# Matching a wanted elastic constant C12 within a set of crystals of the CsCl type

Which of 13 crystals of the CsCl type has an elastic constant C12 of 76.4 GPa, within 6.0 GPa? The elastic constant C12 is calculated for one candidate at a time, with WC in SIESTA. The volume per atom of every candidate is known from earlier calculations. We list them below.

| candidate | volume per atom (Å³) |
|---|---|
| CaTl | 28.41 |
| TiAg | 16.98 |
| AuPd | 15.93 |
| VMn | 11.52 |
| HfRu | 16.59 |
| CsBr | 37.62 |
| CuPd | 12.97 |
| LuAg | 21.37 |
| ScRu | 16.01 |
| MnAu | 16.03 |
| FeRh | 13.21 |
| MgZr | 21.28 |
| YAg | 22.81 |

Among crystals of the CsCl type, a larger volume per atom mostly goes with a lower elastic constant C12. This follows from earlier results and guides the search.

1. TiAg is the first candidate. It gives 126.5 GPa.
2. The value exceeds the target. YAg, whose volume per atom is larger at 22.81 Å³, is calculated next. It gives 67.2 GPa.
3. A straight line through the last two results puts the target at a volume per atom of about 21.91 Å³. Of the candidates left, LuAg comes nearest, with 21.37 Å³. It gives 77.5 GPa.

This matches the target of 76.4 GPa. The search stops with this crystal.